Search among crystals that contain rhodium for a wanted minimum optical phonon frequency

Among 10 crystals that contain rhodium, we looked for a crystal with a minimum optical phonon frequency of 116.0 cm⁻¹, within 4.0 cm⁻¹. Each candidate was calculated separately with PBE in the unnamed plane-wave code. Earlier calculations had given the volume per atom for every candidate. The values were as follows.

<table>
<tr><th>candidate</th><th>structure</th><th>volume per atom (Å³)</th></tr>
<tr><td>Rh2O3</td><td>R-3c</td><td>10.843</td></tr>
<tr><td>RhPb</td><td>NiAs type</td><td>21.256</td></tr>
<tr><td>Co5Rh</td><td>Pmm2</td><td>11.566</td></tr>
<tr><td>Al2RhRu</td><td>P4/mmm</td><td>13.515</td></tr>
<tr><td>PtRhPb4</td><td>I422</td><td>23.704</td></tr>
<tr><td>ZnRh2O4</td><td>spinel</td><td>11.398</td></tr>
<tr><td>MgRh2O4</td><td>spinel</td><td>11.454</td></tr>
<tr><td>YRh3C</td><td>Pm-3m</td><td>14.526</td></tr>
<tr><td>MnRh2Ge</td><td>Heusler</td><td>14.012</td></tr>
<tr><td>Zn2RhRu</td><td>Heusler</td><td>13.818</td></tr>
</table>

The choice of the next candidate followed earlier results for crystals that contain rhodium, in which a larger volume per atom was mostly accompanied by a lower minimum optical phonon frequency. The search began with Rh2O3. Its minimum optical phonon frequency was calculated as 187.2 cm⁻¹. With the result too high, we chose YRh3C, whose volume per atom of 14.526 Å³ was larger. Its calculation gave 113.2 cm⁻¹. This was the crystal in question, found after two runs.